# Which of the crystals that contain aluminium has the wanted minimum direct gap?

The task is to pick from 14 crystals that contain aluminium the one whose minimum direct gap comes within 0.1 eV of 4.0 eV. Calculations with r2SCAN in VASP 6.6.1 are run for one candidate at a time. We start from what earlier calculations have already established, namely the volume per atom of each candidate, given in the table that follows.

```
candidate,volume per atom (Å³)
AlB3N4 (P-4m2),6.923
AlAsS4 (I-4),24.140
Al5CuS8 (F-43m),17.573
Sc3AlN4 (R-3m),10.665
YAl3InN5 (Imm2),10.470
Sc5Al3N8 (R-3m),10.254
SrAl2As2 (P6_3/mmc),24.783
AlGaSbAs (I2_12_12_1),25.840
YScAlInN4 (Cm),12.090
AlInO3 (R32),10.560
AlAuSeS (Cc),23.112
Al4Cu2AsPSe4 (C222),21.602
ScAlIn2N4 (Cmmm),11.363
AlAgO2 (P6_3/mmc),10.989
```

Earlier results for crystals that contain aluminium show that volume per atom and minimum direct gap mostly move in opposite directions, so that a larger volume per atom tends to go with a smaller value of minimum direct gap. We use this to guide the choice among the candidates. We start with YScAlInN4, for which the calculation gives 2.2 eV. This is too low, so we turn to a crystal with a smaller volume per atom: AlB3N4, whose volume per atom is 6.923 Å³. It gives 4.0 eV. The result meets the condition, so this is the crystal sought, found after two runs.